Finding the strain along [010] under uniaxial stress that gives ScAlGa2N4 (Pm) a chosen volume per atom

At what strain along [010] under uniaxial stress does the volume per atom of ScAlGa2N4 (Pm) reach 12.240 Å³, to within 0.010 Å³? We answer this with calculations using PBE in VASP. The set of available settings is limited to -2, -1, 0, +1 and +2 %.

A first run at 0 % yields 12.178 Å³.
The value so far is too low. Since stretching a crystal usually gives it more volume, the next setting should be +2 %, which gives 12.288 Å³.
From a straight line through the two most recent points, the target lies near +1.1 %. At +1 %, the nearest available setting, the result is 12.234 Å³.
That is within the tolerance, so +1 % is the answer, with a value of 12.234 Å³.

The table below lists every run described above, in the order in which they were carried out.

| strain (%) | volume per atom (Å³) |
|---|---|
| 0 | 12.178 |
| 2 | 12.288 |
| 1 | 12.234 |